I look among 10 crystals that contain phosphorus for one with a density of 5.8 g/cm³, within 0.1 g/cm³. Each candidate is calculated separately with PBE in the unnamed code. The mean atomic mass is known for all candidates. The table below shows it.

```
candidate  structure  mean atomic mass (u)
Sc3B2P        P4/mmm                 31.24
SnP2            Pnnm                 60.22
Si4P           Pm-3m                 28.66
Be3PdP3        Pm-3m                 32.34
GaIn3P4       P4/mmm                 67.26
Si2P3          P-3m1                 29.82
PN            P2_1/c                 22.49
NbMnP2      P6_3/mmc                 52.45
In2P          P6/mmm                 86.87
BP2           I4/mmm                 24.25
```

I choose the candidates using a trend from earlier results: among crystals that contain phosphorus, the density is mostly higher where the mean atomic mass is higher.

I begin the search with SnP2 and obtain 4.5 g/cm³. Since the value is too low, I move to In2P, whose mean atomic mass is higher at 86.87 u. The result is 6.0 g/cm³. Since the value is too high, I move to GaIn3P4, whose mean atomic mass is lower at 67.26 u. The result is 5.5 g/cm³. After three runs, I have not found the crystal I am looking for. The results so far and the rule that guided the search put its mean atomic mass between 67.26 u and 86.87 u, but none of the candidates I have not yet tried falls in that range. The closest result was for In2P, at 6.0 g/cm³.